At what pressure does Al2SbP (R3m) reach a lattice parameter a of 4.059 Å, within 0.008 Å? I worked it out with PET-OMat-S calculations in UPET. Runs are only possible at 0, 2, 4, 6 and 8 GPa, so I'll stick to those.

I started at 0 GPa and got 4.143 Å. At this point the value is too high. Since pressure usually shortens the lattice parameters, I moved to 2 GPa, which gave 4.097 Å. The straight line through the last two results hits the target around 3.7 GPa. The closest setting is 4 GPa, and that gives 4.056 Å. That is within the tolerance, so I stopped there.